Calculations with PBE in GPAW were used to determine at which share of In replaced by Ga the band gap of InP (zinc blende) comes to 1.0 eV, within 0.1 eV. Runs are available at 0, 25, 50, 75 and 100 % and at no other settings, which means the setting in question can only be one of these.

At 25 %, the first value obtained is 0.6 eV. As the result is too low and the direction of change is not yet known, the next run is placed at 75 %, which yields 1.0 eV. This satisfies the tolerance, and the search is complete.